Picking one of the crystals of space group I-4 that contain oxygen by its minimum direct gap

The task is to pick out, from 11 crystals of space group I-4 that contain oxygen, a crystal whose minimum direct gap is 6.638 eV within 0.100 eV. Each candidate is calculated in turn with HSE06@PBE, using GPAW 26.7.0. The structures used here come from an earlier relaxation with PBE, not with the method used for these values.

For every candidate the mean atomic mass is already available, as shown in the following table.

| candidate | mean atomic mass (u) |
|---|---|
| AlAsO4 | 27.7 |
| ZrHfSi2O8 | 37.8 |
| GeSnO4 | 42.6 |
| Ba2WMoO8 | 56.9 |
| AlPO4 | 20.3 |
| LiSiBO4 | 15.7 |
| InAgW2O8 | 59.9 |
| LiGeBO4 | 22.1 |
| CsLiTeO4 | 47.3 |
| SnO2 | 50.2 |
| Ca2WMoO8 | 40.7 |

The choice was guided by earlier results for crystals of space group I-4 that contain oxygen, where those with a higher mean atomic mass mostly had a smaller minimum direct gap. Starting with CsLiTeO4, the result was 4.656 eV. The result lies below the target. The next candidate was AlAsO4, with a lower mean atomic mass of 27.7 u, and it gave 6.200 eV. Drawing a straight line through the last two results, the target should lie near a mean atomic mass of 22.1 u. The closest remaining candidate is LiGeBO4 (22.1 u), which gave 6.704 eV. Since that is close enough to 6.638 eV, this crystal is the one the search was meant to find, and the search ends after three runs.